I need the biaxial strain in the (100) plane at which Si3Ge4Sn3 (Cm) has a mean nearest-neighbour distance of 2.4978 Å, with a tolerance of 0.0010 Å. To find it I ran GFN1-xTB calculations in tblite 0.8.0 at several settings. My runs are limited to -1.6, -0.8, 0, +0.8 and +1.6 %.

The first run, at -0.8 %, gives 2.5025 Å. The value so far is too high. Since stretching a crystal usually moves its atoms apart, I moved to -1.6 %, which gave 2.4950 Å. I have to report that none of the settings fits. -1.6 % and -0.8 % are neighbours and bracket 2.4978 Å, but both are outside tolerance. Of the two, -1.6 % is closer at 2.4950 Å. A linear estimate between them gives about -1.30 %.